Goal: an elastic constant C44 of 73.9 GPa, within 3.0 GPa, among 14 crystals of space group R-3c. The elastic constant C44 comes from MACE-MPA-0 calculations in MACE, one candidate at a time.

The following table shows the mean nearest-neighbour distance of the candidates, as obtained in earlier calculations.

| candidate | mean nearest-neighbour distance (Å) |
|---|---|
| ZnSe3C | 2.038 |
| Zr3N | 2.266 |
| Al5Ni | 2.725 |
| ScGaO3 | 1.882 |
| GaBO3 | 1.514 |
| ScInO3 | 2.080 |
| YTiO3 | 2.069 |
| Na3AgO2 | 2.197 |
| ScBO3 | 1.539 |
| LuYO3 | 2.182 |
| ScAlO3 | 1.926 |
| Cs6I4O | 3.280 |
| Al5Co | 2.712 |
| TaCuO3 | 2.021 |

For crystals of space group R-3c, those whose mean nearest-neighbour distance is larger have mostly had an elastic constant C44 that is lower, according to earlier results. That guides which candidate comes next.

First candidate: ScGaO3, with an elastic constant C44 of 62.9 GPa.

Below target. The next choice is ScBO3, with a smaller mean nearest-neighbour distance of 1.539 Å, giving 64.8 GPa.

That is too low, so the next candidate should have a smaller mean nearest-neighbour distance: GaBO3, with 1.514 Å. It gives 73.7 GPa.

That matches the target of 73.9 GPa, and the search stops after three runs.